# Finding the share of La replaced by Lu that gives LaClO (P4/nmm) a chosen lattice parameter a

Our target is a lattice parameter a of 3.7255 Å for LaClO (P4/nmm), with a tolerance of 0.0200 Å. The setting we vary is the share of La replaced by Lu, and each run uses PBE in VASP 6.6.1. Only the settings 0, 25, 50 and 100 % can be used for runs.

The first run, at 50 %, gives 3.9864 Å. Since the result is too high and a single point says nothing about the direction, we add a run at 25 %, which gives 4.0620 Å.

The result moved away from the target. A run on the other side, at 100 %, gives 3.7380 Å. The result is within the tolerance, which ends the search.